To identify which of 8 crystals of space group R3m had a Fermi velocity of 5.8 ×10⁵ m/s within 0.1 ×10⁵ m/s, the candidates were calculated individually with LDA in Quantum ESPRESSO 7.5. These calculations were performed on structures relaxed in advance with PBE. Values of the mean atomic mass, already known for every candidate, are given in the table below.

| candidate | mean atomic mass (u) |
|---|---|
| SiPb3 | 162.4 |
| NbCrCN | 42.7 |
| Al2NiAg | 55.1 |
| TaNbCN | 75.0 |
| NbMoCN | 53.7 |
| NbWCN | 75.7 |
| SiGe2Pb | 95.1 |
| Al2NiCu | 44.1 |

Earlier results for crystals of space group R3m showed that those with a higher mean atomic mass mostly had a higher Fermi velocity, and this guided the choice of candidates. The first candidate was SiGe2Pb, whose Fermi velocity came out as 6.2 ×10⁵ m/s. The value lay above the target, so the search moved to a lower mean atomic mass. For TaNbCN, with 75.0 u, the calculation gave 7.6 ×10⁵ m/s. The value for TaNbCN departed from the target rather than approaching it, indicating that factors other than the mean atomic mass were involved. To lower the result, a candidate with a lower mean atomic mass was selected, namely NbCrCN (42.7 u). It gave 2.7 ×10⁵ m/s. A linear estimate based on the last two results gave a mean atomic mass of about 63.1 u. The candidate Al2NiAg, with 55.1 u, was closest and resulted in 5.7 ×10⁵ m/s. This result identified the crystal that had been sought, after four runs.